Progress on matching a set minimum direct gap among crystals of space group Fm-3m

We set out to find which of 11 crystals of space group Fm-3m has a minimum direct gap of 1.40 eV, within 0.10 eV, calculating the minimum direct gap with PBE+D3 in CP2K for one candidate at a time.

The mean nearest-neighbour distance of each candidate is known from earlier calculations and is listed in the table below.

```
candidate   mean nearest-neighbour distance (Å)
Rb2SnCl6                                 2.7512
Li3Sb                                    2.7861
K3Bi                                     3.7513
K2NaAlF6                                 2.0982
Rb2SnBr6                                 2.9291
Ba2SbPO6                                 2.0566
Cs2AgSbBr6                               3.0630
K2LuAgCl6                                2.8002
Cs2InAgBr6                               2.9864
Cs2LiInBr6                               2.9709
Li3Bi                                    2.8647
```

Since earlier work on crystals of space group Fm-3m found that a larger mean nearest-neighbour distance usually accompanies a smaller minimum direct gap, the candidates were chosen with this in mind. The search opened with Cs2InAgBr6, which gave 0.22 eV. That was lower than wanted, so the search continued with Rb2SnCl6, which has a smaller mean nearest-neighbour distance at 2.7512 Å. Its result was 2.17 eV. The last two results, joined by a straight line, suggest a mean nearest-neighbour distance of about 2.8441 Å. The nearest remaining candidate is Li3Bi (2.8647 Å), for which we found 1.34 eV. That matches the target of 1.40 eV, and the search was complete.